## Locating, among crystals that contain platinum, a crystal of given density of states near the Fermi level

Among 9 crystals that contain platinum, I looked for one with a density of states near the Fermi level of 0.53 states/eV per atom within 0.03 states/eV per atom, calculating the density of states near the Fermi level with PBEsol in VASP 6.6.1 for one candidate at a time. The volume per atom of every candidate is known from earlier calculations and is given in the following table.

```
candidate   structure  volume per atom (Å³)
FeCoNiPt         P2/m                  12.0
AgPt3            Cmmm                  15.3
PtRhO4           Cmmm                  10.5
Mg2CdPt      P6_3/mmc                  19.2
ErPt4Re         F-43m                  16.8
YTaPt2           Amm2                  18.7
FePdPt2        P4/mmm                  14.2
PtTeS              Cm                  21.3
Fe4Co2NiPt       Cmmm                  11.5
```

I chose candidates using a trend seen in earlier results for crystals that contain platinum: those with a larger volume per atom mostly have a lower density of states near the Fermi level. My first calculation was for FePdPt2, giving 1.15 states/eV per atom. The result lies above the target, which calls for a larger volume per atom. I took PtTeS, at 21.3 Å³, and its calculation gave 0.51 states/eV per atom. The crystal thus meets the criterion, and the search was complete after two runs.